### Finding the pressure that gives CaF2 (fluorite) the wanted entropy at 298 K

This memo tracks a search on CaF2 (fluorite). The pressure is varied until the entropy at 298 K is 20.4 J/(K·mol of atoms) within 0.2 J/(K·mol of atoms). All runs use PBEsol in VASP 6.6.1. The calculations cover 0, 4, 8 and 16 GPa. No other settings are available.

Run 1 at 16 GPa gives 18.6 J/(K·mol of atoms). The first run used a setting at the end of the range. Its result was too low. Only settings on one side remain. The next run uses 8 GPa. It gives 20.3 J/(K·mol of atoms). This falls within the tolerance, and the search is done.